### Which pressure brings ScInN2 (I4_1/amd) to the wanted minimum direct gap

I searched for the pressure at which the minimum direct gap of ScInN2 (I4_1/amd) is 1.731 eV, give or take 0.010 eV, using PBEsol in Quantum ESPRESSO 7.5. The setup allows runs at 0, 5, 10 and 15 GPa, but not at any other setting.

The first run, at 15 GPa, gave 2.031 eV. After the first result came back too high at an end of the range, the search could only go one way. 10 GPa was next in line and returned 2.015 eV. Right direction, not far enough. Going on to 5 GPa gave 1.908 eV. From a linear estimate through the last two runs, the target should be at about -3.3 GPa. At 0 GPa, the nearest available setting, the result was 1.734 eV. Since that falls inside the tolerance, no further runs were needed. In total it took four runs.